This search looked for the biaxial strain in the (001) plane at which ZnGaInTe4 (I-4) had an in-plane stress of -2.4 GPa, within 0.2 GPa. All runs used r2SCAN in VASP. The available settings were -3, -1.5, +1.5 and +3 %, and no runs were made at other values.

A first run was made at -1.5 %. It gave -1.2 GPa. Because more stretching needs more tensile stress, a value that was too high pointed towards -3 %. The run at -3 % gave -2.5 GPa. The value fell within the tolerance around the target of -2.4 GPa, which ended the search.